We now seek, among 13 crystals that contain yttrium, a crystal with an effective hole mass of 1.86 mₑ, allowing 0.10 mₑ. The effective hole mass is obtained with PBEsol in VASP for one candidate after another.

For each candidate, the minimum direct gap is already known from previous calculations, and the table below gathers them.

| candidate | minimum direct gap (eV) |
|---|---|
| Y4Sc2GaInN8 (Cm) | 0.838 |
| YScAl2N4 (P2/m) | 0.592 |
| Y2GaN3 (I4/mmm) | 0.688 |
| YScAlN3 (Cm) | 0.601 |
| YAl5N6 (P3m1) | 2.588 |
| YTaO4 (I4_1/amd) | 4.364 |
| YAl6GaN8 (Pm) | 3.262 |
| YGaN2 (Cm) | 1.366 |
| YAlInN3 (Imm2) | 1.367 |
| Y2O3 (P-3m1) | 4.532 |
| YAlAsP (R3m) | 1.601 |
| Y7GaN8 (P-6m2) | 1.056 |
| YGa2In3N6 (P3m1) | 0.808 |

Earlier results for crystals that contain yttrium show that those with a larger minimum direct gap mostly have a larger effective hole mass. This guides the choice of the next candidate.

We begin with YAl6GaN8 and obtain 3.14 mₑ.

To bring the value down, we move to a smaller minimum direct gap and take YAlAsP, at 1.601 eV. The calculation gives 0.39 mₑ.

The two latest results, taken on a straight line, point to a minimum direct gap of roughly 2.489 eV. We choose YAl5N6, whose minimum direct gap of 2.588 eV is the nearest remaining, and obtain 0.89 mₑ.

Taken as a whole, the search leads to a plain conclusion. According to both the results and the rule that steered the search, a crystal meeting the target of 1.86 mₑ would need a minimum direct gap between 2.588 eV and 3.262 eV. None of the remaining candidates has a minimum direct gap in that range, so no further run followed the three runs already made. Of the crystals computed, YAl5N6 came closest, with 0.89 mₑ.